Using PBEsol in VASP, we look for the biaxial strain in the (0001) plane that brings the strain normal to the plane of AlGa4InP6 (R3) to 0.4 %, within 0.1 %. You may choose only among -2, -1, +1 and +2 %, since no other settings can be run.

At +2 %, the first run gives a value of -0.9 %. At this point the value is too low. It is known that a crystal that is stretched in a plane usually gets thinner across it, so the search moves to -1 %. The result there is 0.4 %. With this result close enough to 0.4 %, the search ends after two runs.